**Search over share of Se replaced by Te for a target lattice parameter a in ZnSe (zinc blende)**

We search for the share of Se replaced by Te at which the lattice parameter a of ZnSe (zinc blende) reaches 6.2044 Å within 0.0200 Å, computing each run with PBE+U in the unnamed plane-wave code. We restrict the calculations to the settings 0, 25, 50, 75 and 100 %, since the setup admits no others.

Starting at 0 %, we find 5.7500 Å.
The first run uses the outermost setting and returns a value that is too low, so every remaining candidate lies on one side of it. The next run uses 25 % and gives 5.8649 Å.
The last two runs define a line that meets the target at roughly 99 %. We take the nearest setting, 100 %, and get 6.1964 Å.
With this result inside the tolerance around the target of 6.2044 Å, the search concludes after three runs.